### Screening crystals that contain vanadium by mean nearest-neighbour distance

There are 9 crystals that contain vanadium to choose from. We want one whose mean nearest-neighbour distance is 2.1867 Å, within 0.0300 Å, and we calculate one candidate at a time with PBEsol in Quantum ESPRESSO 7.5.

The mean atomic mass is already known for every candidate. It is listed below.

```
candidate             mean atomic mass (u)
VPtSi (half-Heusler)                 91.37
HfTi4Ta2VSi8 (Cmmm)                  62.97
V2AlGaO6 (R3)                        29.46
V2GeSn (Pmmm)                        73.31
Ti4VN5 (Immm)                        31.24
VMoS5 (I4mm)                         43.88
LiVMnO4 (Cmcm)                       25.26
HfVS4 (P-4m2)                        59.61
V2CuHO6 (R3)                         26.24
```

Earlier results for crystals that contain vanadium show that those with a higher mean atomic mass mostly have a larger mean nearest-neighbour distance. We use this to guide the choice.

The first candidate is VPtSi, which gives 2.4920 Å. The value is above the target. We therefore choose HfTi4Ta2VSi8, which has a lower mean atomic mass of 62.97 u, and obtain 2.5708 Å. The rule of thumb fails for HfTi4Ta2VSi8. Its result lies further from the target, so the mean atomic mass does not tell the whole story. We go on. We are above the target, so the next crystal should have a lower mean atomic mass. Ti4VN5 fits, with 31.24 u, and gives 2.0790 Å. From the last two points, a straight line gives a mean atomic mass of about 38.19 u for the target. We pick VMoS5, whose mean atomic mass of 43.88 u is nearest, and obtain 2.1883 Å. We are now within the tolerance, so this is the crystal the search was meant to find.